## Screening films with (11-20) faces for a chosen ionisation energy

Question: which of the 14 films with (11-20) faces has an ionisation energy of 5.90 eV, within 0.06 eV? I calculate the ionisation energy with PBEsol in VASP, one candidate at a time.

The band gap of every candidate is known from earlier calculations. I list them here.

```
candidate         crystal structure             film  band gap (eV)
Na4HgP2(11-20)                 R-3m            9.9 Å            0.8
AlAgS2(11-20)                  P3m1            5.2 Å            0.9
CaZn2SbAs(11-20)               P3m1            4.3 Å            1.5
HgS(11-20)                 wurtzite            4.2 Å            1.5
SnPbSeS(11-20)                 P3m1            4.1 Å            1.4
LaSeF(11-20)               P6_3/mmc            4.2 Å            1.9
Al2GaN3(11-20)                 P3m1            4.7 Å            1.5
AlGaO3(11-20)                   R3c            9.8 Å            2.3
Ge2Sn(11-20)                  P-3m1  6.3 Å, H-capped            1.0
CuAgBr2(11-20)                  R3m            4.1 Å            1.4
TiSiC2(11-20)                  P3m1            9.7 Å            1.0
CdPb3S4(11-20)                 R-3m           10.2 Å            0.6
Ga3As2P(11-20)                 P3m1            3.9 Å            1.6
ZnHgS2(11-20)                   R3m            4.0 Å            1.9
```

My choice follows earlier results for films with (11-20) faces, in which a larger band gap mostly came with a higher ionisation energy. I start with AlAgS2(11-20): 5.50 eV. Too low. I switch to a larger band gap, choosing Ge2Sn(11-20) at 1.0 eV: 4.62 eV. For Ge2Sn(11-20) the value went the wrong way despite its band gap, so the rule of thumb does not hold every time. The search continues. Since the value is too low, I pick Ga3As2P(11-20), whose band gap is larger at 1.6 eV. Result: 5.34 eV. Taking the last two results as a straight line, the target lies at a band gap near 2.1 eV, so I calculate AlGaO3(11-20) (2.3 eV) next: 7.11 eV. The result is too high. Next is LaSeF(11-20), with a band gap of 1.9 eV, which is smaller. It gives 5.89 eV. This crystal meets the target of 5.90 eV, and the search is over.